### Searching crystals that contain calcium for a given maximum zone-centre phonon frequency without LO shift

There are 15 crystals that contain calcium to choose from. We look for one with a maximum zone-centre phonon frequency without LO shift of 535.7 cm⁻¹, within 40.0 cm⁻¹, calculating one candidate at a time with PBEsol in Quantum ESPRESSO.

Previous calculations supply the bulk modulus for all candidates. They are listed below.

| candidate | structure | bulk modulus (GPa) |
|---|---|---|
| CaCd2Sb2 | P-3m1 | 46 |
| Ca2PbN2 | I4/mmm | 83 |
| CaHg5 | P6/mmm | 44 |
| CaPd | CsCl type | 64 |
| CaLa | P4/mmm | 24 |
| Ca2NCl | R-3m | 64 |
| Ca2PCl | R-3m | 39 |
| CaZnC2O6 | R-3 | 103 |
| CaF2 | Pnnm | 68 |
| Ca3SbN | Pm-3m | 62 |
| Ca2MgO3 | P-3m1 | 126 |
| CaAlSiH | P3m1 | 57 |
| CaCl2 | fluorite | 44 |
| SrCa2P2 | P-3m1 | 44 |
| CaBr2 | fluorite | 36 |

Among crystals that contain calcium, a higher bulk modulus has mostly gone with a higher maximum zone-centre phonon frequency without LO shift in earlier results. The search uses this to choose among the candidates.

The first candidate is Ca2NCl. Its maximum zone-centre phonon frequency without LO shift comes out as 431.9 cm⁻¹. The value lies below the target. A higher bulk modulus is called for, and CaF2, at 68 GPa, gives 427.6 cm⁻¹. For CaF2, the value moved the wrong way. So the bulk modulus does not decide the matter alone. The search proceeds. The next candidate, CaZnC2O6, has a higher bulk modulus of 103 GPa, since the last result was too low. It gives 1413.8 cm⁻¹. The value lies above the target. A lower bulk modulus is called for, and Ca2PbN2, at 83 GPa, gives 512.3 cm⁻¹. The target is reached with Ca2PbN2, which gives 512.3 cm⁻¹.